Among 16 crystals that contain silver, which one reaches a mean nearest-neighbour distance of 2.81 Å, to within 0.03 Å? Candidates are calculated one by one with HSE06 in VASP. For all candidates the mean atomic mass is known in advance:

```
candidate             mean atomic mass (u)
AlGaAg2O4 (P-6m2)                       47
GaInCuAgSe4 (I-4)                       84
Sr2AgAuO4 (C2/m)                        68
MgAg2SnTe4 (I-42m)                     109
CaMgInAgSe4 (I-4)                       75
CdAg2SiTe4 (I-42m)                     108
AgAu (CsCl type)                       152
Al2CuAgTe4 (P1)                         92
MgAg2SnTe4 (I-4)                       109
GaInAg2O4 (P2/m)                        58
ZnCuAgSnSe4 (C2)                        84
AlAgSeS (I2_12_12_1)                    61
Ag2HgSiTe2SeO (Cm)                      99
TlAgS2 (I-42d)                          94
AgGaS2 (I-42d)                          60
AlGa2Ag3S6 (P31c)                       57
```

Among crystals that contain silver, the mean atomic mass and the mean nearest-neighbour distance have mostly risen together in earlier results: where the mean atomic mass is higher, the mean nearest-neighbour distance is usually larger. The search uses this as a guide.

First candidate: AlGaAg2O4, with a mean nearest-neighbour distance of 2.00 Å. The result is below the target. I turn to a crystal with a higher mean atomic mass, AgAu (152 u), which gives 2.85 Å. The result is above the target. I turn to a crystal with a lower mean atomic mass, MgAg2SnTe4 (I-42m) (109 u), which gives 2.79 Å. So this is the crystal that fits the target of 2.81 Å. The search ends after three runs.